Calculations with PBE in GPAW 26.7.0 are used to find the strain along [111] under uniaxial stress at which SrTiO3 (cubic perovskite) has a volume per atom of 12.46 Å³, within 0.02 Å³. Calculations can be performed at -3, -1.5, 0, +1.5 and +3 % only.

The first run, at +1.5 %, gives 12.35 Å³.

+3 % is chosen next because the value is too low and stretching a crystal usually gives it more volume. The calculation returns 12.45 Å³.

The result matches the target 12.46 Å³ within the tolerance, so no further runs are needed.